## Ba2TaBiO6 (R-3): the pressure that gives the wanted band gap

At which pressure does the band gap of Ba2TaBiO6 (R-3) come to 2.336 eV, within 0.010 eV? This is determined with WC in GPAW. Structures relaxed previously with PBEsol were used for these calculations. Calculations are available for 0, 3, 6, 9 and 12 GPa only.

At 0 GPa, the first run yields 2.401 eV. A value that is too high was obtained in the first run, which used the extreme setting. Only one side is therefore left, and 6 GPa is run next, giving 2.268 eV. Linear estimation from the last two results gives about 2.9 GPa. At 3 GPa, the nearest setting available, 2.335 eV is obtained. The target of 2.336 eV is met within the tolerance, and the search is stopped.